## Setting the biaxial strain in the (0001) plane to get the target density for ScGeSbTe4 (R3m)

I wanted to find the biaxial strain in the (0001) plane at which ScGeSbTe4 (R3m) has a density of 6.274 g/cm³ (tolerance 0.010 g/cm³), so I ran SIESTA 5.4.2 with LDA at several settings. Any run I do has to be at one of -1.6, -0.8, 0, +0.8 and +1.6 %, as no other settings are possible.

Starting at -1.6 %, I got a value of 6.334 g/cm³. The value so far was too high. Since stretching a crystal usually lowers its density, I knew which side to go to, and the next run at -0.8 % gave 6.279 g/cm³. This is close enough to 6.274 g/cm³, and the search ended with that run.